### Using strain along [001] under uniaxial stress to adjust the uniaxial stress of MnCo4Ni3 (P-4m2)

Our task is to find the strain along [001] under uniaxial stress that brings the uniaxial stress of MnCo4Ni3 (P-4m2) to −1.471 GPa, within 0.300 GPa. Each trial is a calculation with MACE-MPA-0, run in MACE 0.3.16. The choice is restricted. Runs are possible at -2, -1, +1 and +2 %, and not at values in between.

The first run, at +1 %, gives 1.819 GPa.

Here the result is too high. Since more stretching needs more tensile stress, we can tell where to look rather than guess. The next run uses −2 %, and it yields −3.181 GPa.

A straight line through the last two runs reaches the target at about −1.0 %. The nearest available setting is −1 %, which gives −1.663 GPa.

The result lies within the tolerance, so no further runs are needed.